# Adjusting the in-plane stress of In4SbAs2P (Pmm2) by biaxial strain in the (001) plane

The question addressed here is which biaxial strain in the (001) plane gives In4SbAs2P (Pmm2) an in-plane stress of 1.6 GPa, with a tolerance of 0.2 GPa. The answer is obtained from LDA calculations in CP2K 2026.2. The set of admissible settings is restricted to -2.4, -1.2, +1.2 and +2.4 %.

The search begins at -1.2 %, where the result is -1.0 GPa.

With the value too low, the relation that more stretching needs more tensile stress determines the side on which to continue. The run at +1.2 % returns 0.9 GPa.

Fitting a straight line to the two most recent runs gives an estimate of about +2.1 %. The nearest setting that can be used is +2.4 %, where the result is 1.6 GPa.

This value agrees with the target of 1.6 GPa within the tolerance, so no further run is required.

All runs discussed in this section are collected in the following table, ordered as they were made.

```
strain (%)  in-plane stress (GPa)
-1.2                         -1.0
1.2                           0.9
2.4                           1.6
```